The question is which of 14 crystals of space group P4mm has a volume per atom of 12.40 Å³, within 0.60 Å³. The volume per atom is calculated one candidate at a time with rev-vdW-DF2 in VASP. The table below lists the mean atomic mass of each candidate, which is already known.

```json
[
  {"candidate": "MgSn2O3", "mean atomic mass (u)": 52},
  {"candidate": "Cr2SeS", "mean atomic mass (u)": 54},
  {"candidate": "Cd3SnTe2Se2", "mean atomic mass (u)": 109},
  {"candidate": "HfPbO3", "mean atomic mass (u)": 87},
  {"candidate": "MnPO3", "mean atomic mass (u)": 27},
  {"candidate": "Mg4Te3Se", "mean atomic mass (u)": 70},
  {"candidate": "TaCuRhRu", "mean atomic mass (u)": 112},
  {"candidate": "Mg3Sn5O8", "mean atomic mass (u)": 50},
  {"candidate": "MgGeO3", "mean atomic mass (u)": 29},
  {"candidate": "Au2Rh2TeC", "mean atomic mass (u)": 123},
  {"candidate": "LaFeO3", "mean atomic mass (u)": 49},
  {"candidate": "MgHfO3", "mean atomic mass (u)": 50},
  {"candidate": "ZnCuSnO3", "mean atomic mass (u)": 49},
  {"candidate": "Al2TlSbC", "mean atomic mass (u)": 78}
]
```

Earlier results for crystals of space group P4mm show that those with a higher mean atomic mass mostly have a larger volume per atom. This trend guides the choice of candidates. First, Mg3Sn5O8 is calculated. The result is 17.66 Å³. The target is lower than this result. A candidate with a lower mean atomic mass is therefore chosen. MnPO3, at 27 u, gives 11.61 Å³. A straight line through the last two results puts the target at a mean atomic mass of about 30 u. Of the crystals left, MgGeO3 comes nearest with 29 u, and it gives 11.43 Å³. The result for MgGeO3 moved away from the target, against the rule of thumb. So mean atomic mass is not all that counts. Since the value is below the target, a crystal with a higher mean atomic mass comes next. LaFeO3, whose mean atomic mass is 49 u, yields 12.15 Å³. This matches the target of 12.40 Å³ within the tolerance. It is the crystal that was sought.